### Tuning the density of states near the Fermi level of Ni3RuSi8 (Pm-3m) through the share of Ni replaced by Co

To find the share of Ni replaced by Co at which Ni3RuSi8 (Pm-3m) attains a density of states near the Fermi level of 0.221 states/eV per atom, within 0.010 states/eV per atom, we performed a series of PBEsol calculations with SIESTA 5.4.2. The crystal structures used in these calculations had been relaxed beforehand with PBE. Since runs are possible only at 0, 33.3, 66.7 and 100 %, the answer is restricted to these values.

An initial calculation at 33.3 % yields 0.287 states/eV per atom. The result lies above the target. Because one run alone does not indicate the direction of change, we carried out a second calculation at 100 %, which yields 0.460 states/eV per atom.

The straight line defined by the last two results crosses the target at approximately 8 %, so the next run was made at 0 %, the nearest available setting. It yields 0.215 states/eV per atom. This is close enough to the target of 0.221 states/eV per atom to fall within the tolerance, which ended the search.

The table below lists all of the runs described above in the order in which they were performed.

```
share replaced (%)	DOS within 0.4 eV of the Fermi level (states/eV per atom)
33.3	0.287
100	0.460
0	0.215
```